Target: a volume per atom of 18.22 Å³ for Nb3Sb (Pm-3n), within 0.04 Å³. Variable: biaxial strain in the (111) plane. Method: r2SCAN in the unnamed code. Runs can be made only at -2, -1, 0, +1 and +2 %. Settings in between cannot be run.

The search begins at 0 %, with a result of 18.41 Å³. Because stretching a crystal usually gives it more volume and the current value is too high, the next setting to try is -2 %. This yields 18.02 Å³. A straight line through the last two runs reaches the target at about -1.0 %. The nearest available setting is -1 %. It gives 18.22 Å³. The tolerance is met. The search stops here.